Setting the maximum zone-centre phonon frequency without LO shift of NaAgBrCl (R3m) by varying the biaxial strain in the (0001) plane

Which biaxial strain in the (0001) plane gives NaAgBrCl (R3m) a maximum zone-centre phonon frequency without LO shift of 148.76 cm⁻¹, within 0.50 cm⁻¹? We address this with PBE calculations in VASP 6.6.1. Calculations are available only at 0, +1, +2 and +3 %.

The initial setting is 0 %. It yields 155.85 cm⁻¹. A value that is too high results from the first, extreme setting. Only the settings on one side stay in play. +2 % follows and gives 148.57 cm⁻¹.

The target, 148.76 cm⁻¹, is thus met within the tolerance. In total the search took two runs. By interpolation, the setting for exactly 148.76 cm⁻¹ is about +1.95 %.